**Biaxial strain in the (0001) plane as a handle on the mean nearest-neighbour distance of Ti2SiGe (P-6m2)**

Here's a search for the biaxial strain in the (0001) plane at which Ti2SiGe (P-6m2) has a mean nearest-neighbour distance of 2.6027 Å (tolerance 0.0008 Å). All runs are optB88-vdW, done in SIESTA. For reference, the setup only allows runs at -2.4, -1.6, -0.8 and 0 %.

At 0 %, the first calculation comes out at 2.6088 Å.

The value so far is too high. Since stretching a crystal usually moves its atoms apart, the next setting to try is -0.8 %, which gave 2.6029 Å. That sits within the tolerance of the target, so no further runs are needed. Total: two runs.